# Films with (010) faces: screening by ionisation energy

Which of 9 films with (010) faces has an ionisation energy of 4.5 eV, within 0.1 eV? To answer this, the ionisation energy is computed for each candidate in turn, with r2SCAN in VASP 6.6.1. Before these calculations, the structures had been relaxed with PBEsol. The band gap of each candidate, known from earlier calculations, is listed in the following table.

```
candidate	crystal structure	film	band gap (eV)
Si2GeSnC2(010)	Cm	3.4 Å	1.58
AlH3(010)	Pnnm	3.7 Å	3.83
Al3Ga2AsP4(010)	Cm	7.8 Å	1.55
Ca2ZrSnS6(010)	P2_1/c	3.5 Å	1.22
LaY2ScO6(010)	–	8 Å, Sc at the surface	3.30
Sr2ZnWO6(010)	P2_1/c	5.6 Å	3.47
Al5InN6(010)	C2/m	13.3 Å	0.70
PbF2(010)	Pnma	5.8 Å	4.88
GaIn2As3(010)	Cc	19.0 Å	0.84
```

Previous results for films with (010) faces show band gap and ionisation energy rising together in most cases, those with a larger band gap having a higher ionisation energy. This was used to direct the search. The first calculation, for AlH3(010), yields an ionisation energy of 6.5 eV. To lower the result, a candidate with a smaller band gap is selected: GaIn2As3(010) (0.84 eV), giving 5.1 eV. The result lies above the target, so Al5InN6(010), whose band gap is smaller at 0.70 eV, is calculated next. It yields 4.5 eV. This crystal is therefore the one sought.